I searched for the strain along [1-100] under uniaxial stress at which the density of NbCo2 (P6_3/mmc) comes to 9.33 g/cm³, with a tolerance of 0.01 g/cm³, running r2SCAN in VASP. The only settings I can do runs at are 0, +0.8, +1.6 and +2.4 %.

At 0 % the first calculation gives 9.43 g/cm³. So far the value is too high. We know that stretching a crystal usually lowers its density, so the next setting I tried was +0.8 %. It gave 9.40 g/cm³. The straight line through the last two results hits the target around +2.67 %. The closest setting is +2.4 %, and that gives 9.33 g/cm³. That meets the target within the tolerance, after three runs.